Search among 11 crystals of 5 elements for a minimum direct gap of 0.6 eV, within 0.1 eV. Method: r2SCAN in VASP, one candidate per run. Previously calculated mean nearest-neighbour distances of the candidates are as follows.

```
candidate            mean nearest-neighbour distance (Å)
KSrZrNbO6 (F-43m)                                   2.18
CsKSnH6O6 (R3)                                      1.30
Ba4Y2ScAlSe10 (Cm)                                  2.77
KBaGeO3F (P-6m2)                                    2.09
BaMgHfTiO6 (F-43m)                                  2.14
AlGa3InSbAs4 (Cm)                                   2.49
Al3GaIn2As3P3 (Cm)                                  2.42
Ag2HgSiTeSe3 (Cm)                                   2.46
MgZnCdHg3Te6 (P1)                                   2.75
LiLaHfTiO6 (F-43m)                                  2.12
Cd2Pb2TeSeS2 (Amm2)                                 2.70
```

Earlier results for crystals of 5 elements show that those with a larger mean nearest-neighbour distance mostly have a smaller minimum direct gap. This guides the choice of candidates.

First candidate: CsKSnH6O6. Its minimum direct gap is 4.4 eV. A candidate with a larger mean nearest-neighbour distance should bring the value down. The next one is AlGa3InSbAs4, whose mean nearest-neighbour distance is 2.49 Å, and it gives 0.6 eV. With a target of 0.6 eV, this crystal meets the criterion, and no further crystals are needed.